Which of 16 crystals of three elements has a longitudinal speed of sound of 5.992 km/s, within 0.200 km/s? Calculations with r2SCAN in the unnamed plane-wave code, one candidate at a time, can find out.

Earlier calculations already give the mean nearest-neighbour distance of each candidate, as the table shows.

\begin{tabular}{lrr}
\hline
candidate & structure & mean nearest-neighbour distance (Å) \\
\hline
CuAgPt & half-Heusler & 2.53 \\
ZnSnP2 & I-42d & 2.42 \\
K4CdP2 & R-3m & 2.91 \\
ZrGeO4 & Cmmm & 1.94 \\
ZrHfSi4 & P-1 & 2.56 \\
Mo2AsN & P-6m2 & 2.30 \\
MnGaCo2 & Heusler & 2.46 \\
MgSnO3 & R-3 & 2.04 \\
Al2BiAs & P3m1 & 2.54 \\
MgGeO3 & R-3 & 1.89 \\
BaClF & P4/nmm & 2.84 \\
PdPtGe & I-4m2 & 2.53 \\
Ga3InAs4 & P3m1 & 2.48 \\
TiCo2Sn & Heusler & 2.62 \\
Si3SnC4 & P-43m & 1.94 \\
Al2RhMo & P4/mmm & 2.64 \\
\hline
\end{tabular}

Previous results offer a hint for crystals of three elements: where the mean nearest-neighbour distance is larger, the longitudinal speed of sound is mostly lower.

To begin, ZrGeO4 is calculated. Its longitudinal speed of sound is 8.220 km/s. Above the target, then. Next in line is Mo2AsN, chosen for its larger mean nearest-neighbour distance of 2.30 Å, and it gives 6.944 km/s. A straight line through the last two results puts the target at a mean nearest-neighbour distance of about 2.57 Å. Of the candidates left, ZrHfSi4 comes nearest (2.56 Å), and it gives 6.416 km/s. Going by a straight line through the last two results, the target should sit at a mean nearest-neighbour distance of about 2.77 Å. Next comes BaClF (2.84 Å), giving 4.054 km/s. By a linear estimate from the last two results, the target lies near a mean nearest-neighbour distance of 2.61 Å. The closest remaining candidate is TiCo2Sn, at 2.62 Å, which yields 5.878 km/s. This crystal fits, and the search ends here.